This memo sets out a search among 16 crystals of the CsCl type for a density of 3.598 g/cm³ within 0.500 g/cm³, calculating one candidate at a time with PET-OMAD-S in UPET.

The following table gives the known mean atomic mass for every candidate.

| candidate | mean atomic mass (u) |
|---|---|
| TiAl | 37.4 |
| LiPb | 107.1 |
| WSi | 106.0 |
| BeRh | 56.0 |
| KI | 83.0 |
| TiNi | 53.3 |
| SrTl | 146.0 |
| KBa | 88.2 |
| ScPt | 120.0 |
| LaCu | 101.2 |
| MgAg | 66.1 |
| HfW | 181.2 |
| CsI | 129.9 |
| TaCu | 122.2 |
| PbBi | 208.1 |
| CaLi | 23.5 |

Among crystals of the CsCl type, a higher mean atomic mass has generally gone with a higher density in earlier results, and the search is steered accordingly.

We began with WSi, which gives 12.620 g/cm³.

Since the value is too high, the search moves to a lower mean atomic mass and takes CaLi (23.5 u), which yields 1.280 g/cm³.

The last two results, joined by a straight line, point to a mean atomic mass of about 40.4 u. TiAl, with 37.4 u, is the closest remaining candidate and gives 3.972 g/cm³.

This crystal meets the requirement, and no further candidates need checking.